**Electronic permittivity of AlAs (wurtzite) as a function of biaxial strain in the (0001) plane**

At what biaxial strain in the (0001) plane is the electronic permittivity of AlAs (wurtzite) equal to 9.406, within 0.003? LDA calculations in VASP give the answer. The available settings are -3, -1.5, 0 and +1.5 %, and no others can be run.

At 0 % the result is 9.471. Too high. One point gives no direction, so the next run is at −1.5 %, with 9.407. The result lies within the tolerance, so no further run is needed.